To find the share of As replaced by P at which CoNiAs2 (Pmma) has a volume per atom of 14.165 Å³ (within 0.090 Å³), calculations were run with PBE using VASP. The data set contains runs for 0, 25, 50, 75 and 100 %, and for no other settings.

A first run is made at 100 %. It gives 12.259 Å³. The search started at one end of the available settings. That first value is too low, so the remaining candidates all lie on one side, and 75 % comes next. Its result is 12.734 Å³. Moving further in the same direction, the run at 50 % gives 13.199 Å³. That moved toward the target without reaching it. Going further, to 25 %, gives 13.684 Å³. A straight line through the last two runs reaches the target at about 0 %. The nearest available setting is 0 %, which gives 14.142 Å³. This meets the target of 14.165 Å³ within the tolerance. The search took five runs in total.